Using WC in SIESTA 5.4.2, we compute the density of states near the Fermi level of 11 crystals that contain titanium one by one until a candidate reaches 0.45 states/eV per atom within 0.02 states/eV per atom.

Earlier calculations provide the volume per atom of each candidate, listed in the following table.

```
candidate     structure  volume per atom (Å³)
TiTaRhRu           P4mm                14.982
KSrTi2O6         P4/mmm                11.894
TiTaSiGe           Pmmm                15.580
TiCoNi2Si4           Pm                12.642
TiNbCN           P4/mmm                10.354
ZrTi3Si2Ge2        Pmm2                15.995
Ti6O              P-31m                14.914
Li3Ti        Cu3Au type                17.539
Ti2Al3Co           P4mm                14.567
TiVCN            P4/mmm                 9.160
TiTaCN           P4/mmm                10.303
```

The choice follows a trend from earlier results: among crystals that contain titanium, a larger volume per atom mostly comes with a higher density of states near the Fermi level.

1. For Ti6O, the first candidate, the calculation gives 0.74 states/eV per atom.
2. To bring the value down, we move to KSrTi2O6, which has a smaller volume per atom (11.894 Å³). Its result is 0.44 states/eV per atom.

This crystal fulfils the criterion, which concludes the search.